The strain along [100] under uniaxial stress needed for a set transverse strain of Zn5Ni4Pt (C2/m)

Search over strain along [100] under uniaxial stress for Zn5Ni4Pt (C2/m), target transverse strain -1.036 % within 0.100 %, using PET-OMat-S in UPET. Only -3, -1.5, +1.5 and +3 % are available as settings.

Start at -1.5 %, giving 0.599 %. Value too high. Because a crystal that is stretched in one direction usually shrinks across it, the search moves to +3 %. Result: -1.065 %.

That meets the target of -1.036 % within tolerance after two runs. Search complete. For exactly -1.036 %, interpolation between runs gives about +2.92 %.